Which of the 9 crystals of space group Amm2 has a formation energy of -3.3141 eV/atom, within 0.0800 eV/atom, is found by calculating candidates in turn with MACE-MPA-0 in MACE.

Previous calculations provide the mean nearest-neighbour distance of all candidates. They are collected in the following table.

```
candidate	mean nearest-neighbour distance (Å)
RuW3Mo2	2.692
SrCaTi2O6	2.034
Fe2CoPt	2.557
TaNbSbAsO10	1.846
FeCo	2.453
Sr4In2PN	2.852
CoNi2Pd3	2.585
NaLaHf2S6	2.576
Ti2Co5Ir	2.513
```

The choice is guided by earlier results for crystals of space group Amm2: in these, a larger mean nearest-neighbour distance mostly comes with a higher formation energy.

First candidate: NaLaHf2S6, with -1.5385 eV/atom.

Too high. Next is a crystal with a smaller mean nearest-neighbour distance, namely SrCaTi2O6 (2.034 Å), which gives -3.2741 eV/atom.

The result is within the tolerance, so this is the crystal that was looked for.